Among 12 crystals that contain niobium, I looked for one with a refractive index of 2.50 (within 0.03), calculating candidates one by one with PBEsol in the unnamed code.

From earlier calculations, the minimum direct gap is already available for all candidates:

| candidate | structure | minimum direct gap (eV) |
|---|---|---|
| MgNb2O6 | C2/m | 3.9 |
| KNbO3 | R-3 | 4.0 |
| NbSbO4 | Pna2_1 | 2.7 |
| NbBO4 | I4_1/amd | 2.8 |
| TaNbAg2O6 | R-3 | 1.5 |
| Lu3NbO7 | Pnma | 2.8 |
| LiNbO2 | P6_3/mmc | 1.7 |
| Na2TaNbO6 | R-3 | 2.4 |
| Sr2ScNbO6 | Fm-3m | 2.8 |
| NbIn2SbO8 | Cm | 2.1 |
| Mg2Nb2O7 | C2/m | 3.5 |
| Y3NbO7 | Pnma | 3.1 |

The choice of the next candidate is guided by earlier results for crystals that contain niobium, in which a larger minimum direct gap mostly coincided with a lower refractive index. The first candidate is LiNbO2, with a calculated refractive index of 2.92. The value is too high. Moving to a larger minimum direct gap, the next candidate was NbBO4, with 2.8 eV, and it gave 2.43. A linear estimate from the last two results points to a minimum direct gap near 2.6 eV. The closest remaining candidate is NbSbO4, at 2.7 eV, which gives 2.52. That matches the target of 2.50, so this crystal is the one looked for.